**On the choice of biaxial strain in the (010) plane that gives AlGaIn2As4 (Pmm2) a desired volume per atom**

We ask what biaxial strain in the (010) plane brings the volume per atom of AlGaIn2As4 (Pmm2) to 26.51 Å³, allowing a deviation of 0.03 Å³. The answer is sought through calculations with CHGNet 0.3.0 in the chgnet package. The calculations, however, can be carried out only at the settings 0, +1.2, +2.4 and +3.6 %, and the answer must therefore be sought among these values.

A first calculation at +3.6 % yields 27.14 Å³. It is known that stretching a crystal usually gives it more volume. With the current value too high, this fixes the side on which the search must continue, and the run with +1.2 % returned 26.69 Å³. On a linear estimate based on the last two runs the target lies at roughly +0.2 %. Of the settings available, 0 % comes closest, and there the result is 26.49 Å³. This lies within the tolerance, and the search ends here.